The task is to find the biaxial strain in the (0001) plane at which Ca2LaFeO6 (R-3) has a mean nearest-neighbour distance of 2.022 Å, within 0.002 Å, using PET-OMat-S in UPET 0.3.1. Calculations are available only at the following settings: -3.6, -2.4, -1.2 and 0 %.

A first run is made at -3.6 %. It gives 2.007 Å. The result is too low, and because stretching a crystal usually moves its atoms apart, the next setting is -1.2 %. It yields 2.037 Å. The last two runs, joined by a straight line, meet the target at about -2.4 %. The run at -2.4 %, the nearest available, gives 2.022 Å. The value falls inside the tolerance around the target, 2.022 Å, and the search ends.